In this section I try to find which of 15 crystals that contain silicon has an effective electron mass of 0.58 mₑ to within 0.03 mₑ, calculating the effective electron mass of one candidate after another with PBEsol in CP2K. The table below gives the minimum direct gap for each candidate, taken from earlier calculations.

```
candidate	structure	minimum direct gap (eV)
SnSiO4	R-3m	2.5
HfSiC2	P6_3mc	1.1
TiSi2C3	P6_3mc	1.1
SiC5N8	I-4	3.2
ZrSi2SnO8	Pm	3.3
SiGeO4	P312	4.0
Si3SnO8	P3	3.3
HfSi2GeO8	I-4m2	1.5
Si3PbC4	P3m1	1.6
ZnSiO3	Imm2	2.4
ZrHfSi2O8	Pm	4.9
Hf2SiSnO8	Immm	1.9
Si3Ge3N8	R3	3.1
ZrSi5N8	Pm	2.7
La2Si2O7	Cmc2_1	4.1
```

The choice of candidates was guided by earlier results for crystals that contain silicon, which show that those with a larger minimum direct gap mostly have a larger effective electron mass as well.

1. I started with Si3Ge3N8, and its effective electron mass comes out as 0.36 mₑ.
2. The value is below the target, so the search moves to a candidate with a larger minimum direct gap. This is SiGeO4, whose minimum direct gap is 4.0 eV, and it gives 0.60 mₑ.

This value is sufficiently close to the target, so this crystal is the one the search was aiming for.